### Looking through cadmium-doped crystals for a target maximum gap near the Fermi level

Among 13 cadmium-doped crystals, one with a maximum gap near the Fermi level of 2.321 eV, within 0.090 eV, is wanted. The calculations are done with PBEsol in VASP, candidate by candidate. The distance to the site's neighbours of each candidate is known from earlier calculations and is listed below.

\begin{tabular}{lrrr}
\hline
candidate & crystal structure & defect & mean distance to neighbours (Å) \\
\hline
HfZn2SnO6 & R3 & Cd-doped, cell of 40 atoms & 2.157 \\
Ga5As3P2 & R3m & Cd-doped, cell of 30 atoms & 2.531 \\
Al2AsPO8 & I-4 & Cd-doped, cell of 24 atoms & 2.126 \\
AlInO3 & R32 & Cd-doped, cell of 40 atoms & 2.268 \\
Sc2Ga2InN5 & R3m & Cd-doped, cell of 40 atoms & 2.298 \\
ZnSnO3 & R3c & Cd-doped, cell of 40 atoms & 2.155 \\
Al2SbAs & P-4m2 & Cd-doped, cell of 32 atoms & 2.680 \\
Zn3SeS2 & Imm2 & Cd-doped, cell of 30 atoms & 2.538 \\
Al2InP3 & P3m1 & Cd-doped, −2.4\% biaxial strain in the (0001) plane, cell of 24 atoms & 2.487 \\
Lu2MgS4 & spinel & Cd-doped, cell of 28 atoms & 2.517 \\
AlGaO3 & C2/m & Cd-doped, cell of 30 atoms & 2.217 \\
LuSc3N4 & R-3m & Cd-doped, cell of 32 atoms & 2.375 \\
BiVO4 & I4\_1/amd & Cd-doped, cell of 36 atoms & 2.439 \\
\hline
\end{tabular}

The choice of candidate is guided by earlier results for cadmium-doped crystals, in which a larger distance to the site's neighbours mostly came with a smaller maximum gap near the Fermi level.

First, we calculate Cd-doped Ga5As3P2. The result is 0.705 eV. The value falls short of the target, so we go to a smaller distance to the site's neighbours. For Cd-doped AlInO3 (distance to the site's neighbours 2.268 Å), the result is 2.271 eV. With a result this close to 2.321 eV, this crystal is the answer, found after two runs.